At which strain along [100] under uniaxial stress does the minimum direct gap of V2MoO8 (Cmm2) reach 2.527 eV, within 0.006 eV? Calculations with HSE06 in VASP 6.6.1 answer this question. With r2SCAN, the crystal structures had been relaxed prior to the calculations reported here. Runs are restricted to -1.5, -0.75, 0, +0.75 and +1.5 %, and no intermediate settings can be computed.

At 0 %, the first run gives 2.558 eV. One run leaves the direction open, and the value is too high. The second run, at -0.75 %, gives 2.590 eV. The last two runs, joined by a straight line, point to about +0.73 %. Taking the nearest setting, +0.75 %, gives 2.529 eV. This lies within the tolerance, and the search ends here.